Screening crystals of space group P2_1/m for a target minimum direct gap

The task is to find, among 10 crystals of space group P2_1/m, a crystal whose minimum direct gap is 3.57 eV to within 0.09 eV. Each candidate is calculated separately using VASP with rev-vdW-DF2. Here is the mean atomic mass of every candidate, known in advance.

```
candidate  mean atomic mass (u)
Pb3TeO6                    84.5
Mo2SeS3                    61.2
PdSeO3                     46.7
HfPtSe4                   114.9
TlGeF3                     66.8
P4S5                       31.6
Pb3SO6                     75.0
AgCNO                      37.5
Pb3SeO6                    79.7
Ca3SO6                     24.8
```

Earlier results for crystals of space group P2_1/m show that those with a higher mean atomic mass mostly have a smaller minimum direct gap, and I used this to guide my choice. First I calculated Pb3SO6, and the minimum direct gap is 2.91 eV. The value is below the target. I therefore chose TlGeF3, with its lower mean atomic mass of 66.8 u, and got 3.52 eV. This crystal is the one that matches the target of 3.57 eV, so the search is complete.